Among 10 films with (11-20) faces, we look for one with an ionisation energy of 5.45 eV, within 0.10 eV. The ionisation energy is calculated with optB88-vdW using CP2K 2026.2, for one candidate after another. The crystal structures were relaxed beforehand with PBEsol, a different method from the one used for these values.

The table below lists the band gap of each candidate, taken from earlier calculations.

| candidate | crystal structure | film | band gap (eV) |
|---|---|---|---|
| Ga3SbAs2(11-20) | P3m1 | 4.1 Å | 1.2 |
| LaYO3(11-20) | P3m1 | 7.6 Å | 2.7 |
| Mg3P2(11-20) | P-3m1 | 12.4 Å | 0.9 |
| MgZnS2(11-20) | R3m | 3.9 Å | 3.1 |
| KLuF4(11-20) | R-3m | 7.7 Å | 5.9 |
| HfTeO(11-20) | P3m1 | 8.8 Å | 1.1 |
| Al3In2B5N10(11-20) | – | 7 Å, In at the surface | 0.7 |
| Zn5SeS4(11-20) | R3m | 7.7 Å | 2.4 |
| ScAlN2(11-20) | R-3m | 9.1 Å | 1.0 |
| SrHfBiSb(11-20) | R3m | 4.3 Å | 0.8 |

Earlier results for films with (11-20) faces show that those with a larger band gap mostly have a higher ionisation energy, and this guides the choice of candidates.

We begin with Al3In2B5N10(11-20). Its ionisation energy comes out as 4.35 eV.

As the value falls short of the target, a crystal with a larger band gap is chosen next. This is Zn5SeS4(11-20), at 2.4 eV, and the result is 6.23 eV.

A straight line through the last two results puts the target at a band gap of about 1.7 eV. Of the remaining candidates, Ga3SbAs2(11-20) comes nearest, with 1.2 eV, and gives 5.15 eV.

After three runs, it is worth taking stock. The rule behind the search, together with the values computed so far, places the wanted band gap between 1.2 eV and 2.4 eV. None of the candidates left to try has a value in that interval, so the search stops at this point. Of the crystals computed, Ga3SbAs2(11-20) came closest, at 5.15 eV.